### Solution: a crystal among crystals of space group Im-3 with a set volume per atom

Problem: find a crystal among 11 crystals of space group Im-3 with a volume per atom of 24.68 Å³, within 0.09 Å³. Method: calculate the volume per atom with PBE+U in VASP, candidate by candidate. Below, each candidate is listed with its mean atomic mass, which is known beforehand.

```json
[
  {"candidate": "Mn3Cr4AgO12", "mean atomic mass (u)": 34},
  {"candidate": "CaMn4Co3O12", "mean atomic mass (u)": 31},
  {"candidate": "EuOs4Sb12", "mean atomic mass (u)": 140},
  {"candidate": "Mn4Co3HgO12", "mean atomic mass (u)": 39},
  {"candidate": "SrMn3Pt4O12", "mean atomic mass (u)": 61},
  {"candidate": "SrCo3Sn4O12", "mean atomic mass (u)": 47},
  {"candidate": "BaMn4Co3O12", "mean atomic mass (u)": 36},
  {"candidate": "SrMn4Co3O12", "mean atomic mass (u)": 34},
  {"candidate": "LiMn3Ni4O12", "mean atomic mass (u)": 30},
  {"candidate": "CaTi4Co3O12", "mean atomic mass (u)": 30},
  {"candidate": "DyCo3Ni4O12", "mean atomic mass (u)": 38}
]
```

Among crystals of space group Im-3, a higher mean atomic mass mostly goes with a larger volume per atom, according to earlier results. We use this to choose the next candidate.

Our first choice is CaMn4Co3O12, and its volume per atom is 10.19 Å³.

To bring the value up, we pick a crystal whose mean atomic mass is higher: EuOs4Sb12, at 140 u. The result is 24.74 Å³.

Its value matches the target of 24.68 Å³ within the tolerance, and the search stops after two runs.